Candidates from 11 crystals of three elements are calculated one by one with rVV10 in VASP 6.6.1 until one has a Fermi velocity of 3.37 ×10⁵ m/s within 0.10 ×10⁵ m/s. Before the calculations, each structure was relaxed with PBE. Known values of mean atomic mass for the candidates are given below.

| candidate | mean atomic mass (u) |
|---|---|
| Ti2AlGa (P4/mmm) | 48 |
| AlFeCo2 (P4/mmm) | 50 |
| HgSbS2 (R-3m) | 97 |
| HfTaC2 (R3m) | 96 |
| HgSbSe2 (R-3m) | 120 |
| TiTaC2 (R3m) | 63 |
| TaSiC2 (P-4m2) | 58 |
| YHfRu2 (P4/mmm) | 117 |
| NbSiC2 (P-4m2) | 36 |
| Zn2PdPt (P4/mmm) | 108 |
| HgSbO2 (R-3m) | 89 |

Previous results for crystals of three elements link a higher mean atomic mass mostly to a higher Fermi velocity, and the choice is based on this.

1. TaSiC2 comes first and gives 4.02 ×10⁵ m/s.
2. The value exceeds the target, so Ti2AlGa, with a lower mean atomic mass of 48 u, comes next and gives 3.48 ×10⁵ m/s.
3. Too high. The next candidate has a lower mean atomic mass: NbSiC2, at 36 u, gives 3.38 ×10⁵ m/s.

This crystal matches the target of 3.37 ×10⁵ m/s within tolerance and is the one sought, found after three runs.